This entry seeks the strain along [111] under uniaxial stress at which CoSi (P2_13) has a volume per atom of 10.628 Å³. A deviation of 0.007 Å³ is accepted. The runs use r2SCAN in VASP 6.6.1. Only the settings -1, 0, +1 and +2 % are available for runs.

Run one is at 0 %. It gives 10.526 Å³. It is known that stretching a crystal usually gives it more volume. The value reached so far is too low. The next run therefore uses +1 %. Its result is 10.575 Å³. The last two runs define a straight line. It meets the target at about +2.1 %. At +2 %, the nearest setting, the value is 10.624 Å³. With 10.624 Å³, the run at +2 % lies within the tolerance. The search is complete after three runs.